Among 10 crystals of two elements, I looked for one with a density of states near the Fermi level of 0.10 states/eV per atom, within 0.02 states/eV per atom, calculating one at a time with PBEsol+D3(BJ) in Quantum ESPRESSO. These calculations start from structures that had already been relaxed with r2SCAN. The table gives the mean atomic mass, known beforehand, for each candidate.

```
candidate  structure  mean atomic mass (u)
LaI        NiAs type                   133
Ca2N            R-3m                    31
Ba2N            R-3m                    96
InAg          P4/mmm                   111
Al2Cu         I4/mcm                    39
Al2Cu         I4/mmm                    39
Ge7C           P-43m                    65
SiC        NiAs type                    20
AuSn          P4/mmm                   158
CuSn       NiAs type                    91
```

Earlier results for crystals of two elements show that those with a higher mean atomic mass mostly have a higher density of states near the Fermi level as well, so I used that to guide the choice.

I started with Ba2N, which gave 0.64 states/eV per atom. The value was above the target. Going to a lower mean atomic mass meant SiC, at 20 u, which gave 0.11 states/eV per atom. So the answer is SiC, at 0.11 states/eV per atom. It took two runs.